Finding the biaxial strain in the (001) plane that gives HfTa2NbC4 (Cm) the right volume per atom

This search looks for the biaxial strain in the (001) plane that brings the volume per atom of HfTa2NbC4 (Cm) to 11.334 Å³, to within 0.020 Å³, using r2SCAN in VASP. Because runs can only be performed at -2.25, -1.5, -0.75 and 0 %, the question comes down to choosing among these settings.

To begin with, a run at 0 % gives 11.447 Å³. It is known that stretching a crystal usually gives it more volume. Since the value found so far is too high, the search shifts accordingly to −0.75 %, where the result is 11.320 Å³. With that, the target of 11.334 Å³ is met within the tolerance, and two runs turned out to be enough. Between the runs, the value would hit exactly 11.334 Å³ at about −0.667 %.